At which pressure does the band gap of Ga2AsP (P3m1) come to 0.806 eV, within 0.007 eV? I answered this with WC calculations in Elk. I took the crystal structures as relaxed with PBEsol and did not relax them again. The settings are limited to 0, 1.5, 3 and 4.5 GPa, so any run has to use one of them.

I began with a run at 3 GPa and got 0.910 eV. The result lies above the target, but one run says nothing about the direction, so I added a run at 0 GPa. That gave 0.804 eV. Since this lies within the tolerance, no further runs were needed. The search took two runs in total. Exactly 0.806 eV would be reached at about 0.06 GPa, by interpolation between the runs.